Calculations with r2SCAN in GPAW are used to find which of 13 crystals that contain tin has a minimum direct gap of 3.043 eV, within 0.100 eV. They are made for one candidate at a time.

For every candidate the mean atomic mass is already known, and the table below lists it.

```
candidate	structure	mean atomic mass (u)
Ti2SnO6	C2	34.49
HgSnH2O4	Pmc2_1	48.16
Ti2SiSnO8	Imm2	30.88
Si4Ge3Sn	Pmm2	56.12
HfSnO4	R-3m	60.20
KYSn2O6	P4/mmm	46.14
SnPb5Se6	P2/m	135.71
Si5Ge3Sn2	Cm	59.57
HfGe2Sn	R3m	110.61
ZnSn2PbO6	R3	60.60
Si5SnC6	R3	27.60
Ge3Sn2Se4S	Cm	80.33
K2SnI6	Fm-3m	106.48
```

Earlier results for crystals that contain tin show that those with a higher mean atomic mass mostly have a smaller minimum direct gap. This guides the choice of the next candidate.

1. Starting with Ge3Sn2Se4S, we find a minimum direct gap of 0.162 eV.
2. This is too low, so the next candidate should have a lower mean atomic mass: Si5SnC6, with a mean atomic mass of 27.60 u. It gives 3.040 eV.

This crystal is therefore the one we were looking for.